## Finding the biaxial strain in the (110) plane at which W (bcc) reaches a target Fermi velocity

At which biaxial strain in the (110) plane does the Fermi velocity of W (bcc) reach 8.28 ×10⁵ m/s, within 0.01 ×10⁵ m/s? This question is answered by calculations with PBEsol in SIESTA. Runs are available at -1.5, -1, -0.5 and 0 % and at no other settings.

The run at -0.5 % serves as a starting point and gives 8.35 ×10⁵ m/s. The value is above the target, and one run alone does not indicate the direction of change. A second run at 0 % gives 8.28 ×10⁵ m/s. With this value the target of 8.28 ×10⁵ m/s is met within the tolerance, and the search is finished.